Problem: find one of 11 crystals of space group R3m that contain nitrogen with a band gap of 0.8 eV, allowing 0.1 eV. Calculations use LDA in CP2K 2026.2, one candidate at a time. The formation energy of each candidate is known from earlier calculations and is listed below.

```
candidate   formation energy (eV/atom)
YSc3AlN5                       −2.1122
MgSnN2                         −0.4732
Sc2Al2GaN5                     −1.5768
Al8P7N                         −0.6407
Ga5AsP3N                       −0.3115
AlInSbN                        −0.1358
Sc3GaInN5                      −1.4803
MgSiN2                         −1.1189
AlIn3Sb3N                      −0.0321
ScInN2                         −1.0983
MgGeN2                         −0.6573
```

In earlier results for crystals of space group R3m that contain nitrogen, crystals with a higher formation energy mostly have a smaller band gap. This rule, which applies to crystals of space group R3m that contain nitrogen, directs the search. A first calculation, for Sc2Al2GaN5, yields a band gap of 2.7 eV. This result is too high. A crystal with a higher formation energy is tried next. That is AlInSbN, with a formation energy of −0.1358 eV/atom. It gives 0.0 eV. From the last two results, a linear estimate gives a formation energy of roughly −0.5628 eV/atom. Among the candidates left, Al8P7N is nearest with −0.6407 eV/atom. The result is 0.8 eV. The condition is satisfied, and the search is complete after three runs.